Search among crystals of three elements for a given volume per atom

Among 12 crystals of three elements, one with a volume per atom of 19.191 Å³, within 0.900 Å³, was sought by calculating candidates in sequence with GPAW and PBE. For all candidates the mean atomic mass is known beforehand, as shown here.

```
candidate	structure	mean atomic mass (u)
Cr2TeSe	P-3m1	78
BaWO4	I4_1/a	64
Rb2ClF	Pma2	56
ZnPbS2	P3m1	84
NaMnAs	P4/nmm	51
GeCO4	P4/nbm	25
Cu5AgSn2	Amm2	83
Al2CdCu	P-3m1	57
Si3SnO8	C2/m	28
Ag2AuSn	P3m1	133
KAuBr2	P-3m1	99
ZrRuSi2	P4/mmm	62
```

Earlier results show a tendency among crystals of three elements: a higher mean atomic mass mostly goes with a larger volume per atom. This served as a guide for the choice.

I began with Rb2ClF, which gave 33.051 Å³.

The value was too high. GeCO4 has a lower mean atomic mass (25 u) and gave 7.949 Å³.

I estimated the required mean atomic mass at about 39 u with a straight line through the last two points. Si3SnO8, at 28 u, was the closest match left and gave 9.117 Å³.

To bring the value up, I chose NaMnAs, whose mean atomic mass is higher at 51 u. Its result was 19.941 Å³.

This crystal is the one that was sought, and the search ended after four runs.